# Which of the crystals of space group P2/m has the wanted bulk modulus?

Here the question is which of 8 crystals of space group P2/m has a bulk modulus of 77.5 GPa, within 4.0 GPa. To answer it, I calculate the bulk modulus with MACE-MPA-0 in MACE, one crystal at a time.

For each candidate, the volume per atom is known from earlier calculations and is given here.

| candidate | volume per atom (Å³) |
|---|---|
| PdPtS2 | 19.2 |
| CdCoPt2O4 | 12.4 |
| MnFeCoNi | 11.2 |
| Si5Sn | 22.7 |
| GaHgS2Cl | 24.9 |
| CaTiCd4Sb4 | 27.1 |
| Mg4HfSnO8 | 11.6 |
| Al2CuRh | 13.8 |

Among crystals of space group P2/m, a larger volume per atom mostly goes with a lower bulk modulus, as earlier results show. This tells me which candidate to try.

1. First I calculate Al2CuRh, which gives 144.5 GPa.
2. Since the value is too high, I choose a crystal with a larger volume per atom, namely Si5Sn at 22.7 Å³. Its result is 76.6 GPa.

So this is the crystal the search was after, and I stop here.